Among 11 crystals of space group Cmc2_1, a crystal is sought whose band gap is 1.23 eV ± 0.05 eV. Candidates are calculated one by one with rev-vdW-DF2 in VASP 6.6.1.

The table lists the mean nearest-neighbour distance of each candidate as obtained in earlier calculations.

| candidate | mean nearest-neighbour distance (Å) |
|---|---|
| SnPbO2 | 2.1740 |
| SiTe | 2.4704 |
| Sn2SbS2Br3 | 2.7052 |
| GeSnTe4 | 2.8148 |
| SnS | 2.6215 |
| Sn4Te3S | 2.8185 |
| CdSnO2 | 2.1425 |
| ZnGeO2 | 1.9099 |
| ZnSnO2 | 2.0402 |
| GeO | 1.9560 |
| SnTe | 2.9534 |

Among crystals of space group Cmc2_1, a larger mean nearest-neighbour distance has in earlier results mostly gone with a smaller band gap. The choice of candidates follows this rule.

1. Run 1: GeSnTe4, 0.00 eV.
2. Since the value lies below the target, GeO is chosen for its smaller mean nearest-neighbour distance of 1.9560 Å. It yields 1.81 eV.
3. From a straight line through the two latest results, the mean nearest-neighbour distance sought is about 2.2312 Å, so SnPbO2, whose mean nearest-neighbour distance of 2.1740 Å is nearest among those remaining, is calculated next. It gives 1.46 eV.
4. Since the value lies above the target, SiTe is chosen for its larger mean nearest-neighbour distance of 2.4704 Å. It yields 0.33 eV.

Search for 1.23 eV: closed without a match. The mean nearest-neighbour distance sought lies between 2.1740 Å and 2.4704 Å, as inferred from the results so far and from the search rule. No remaining candidate lies in that interval. Best result: 1.46 eV, for SnPbO2.